The aim is to find, among 12 crystals that contain arsenic, one with a Debye temperature of 350 K, within 6 K. Candidates are calculated one by one with GFN1-xTB in tblite 0.8.0. Known mean atomic masses of the candidates:

| candidate | mean atomic mass (u) |
|---|---|
| Ga5InAs3P3 (P31m) | 65.09 |
| AlGa3SbAs3 (R3m) | 72.83 |
| GaInAs2 (P3m1) | 83.60 |
| In2AsP (Pmm2) | 83.88 |
| Al6As3P2N (P31m) | 38.55 |
| Al10GaInAs12 (Amm2) | 56.39 |
| Al8As7P (Pmm2) | 48.21 |
| In6SbAsP4 (C222) | 84.12 |
| Ga2InAs3 (Imm2) | 79.84 |
| Al4Ga4As5PN2 (Cm) | 51.28 |
| Al3Ga2As4P (Imm2) | 55.11 |
| AlGa2As2P (I-4m2) | 57.87 |

For crystals that contain arsenic, earlier results show mean atomic mass and Debye temperature mostly moving in opposite directions. A higher mean atomic mass therefore points to a lower Debye temperature. First calculated is Ga2InAs3: 245 K. This is too low, so the next candidate has a lower mean atomic mass: Al4Ga4As5PN2, at 51.28 u. It gives 346 K. This crystal is the one sought, and the search ends.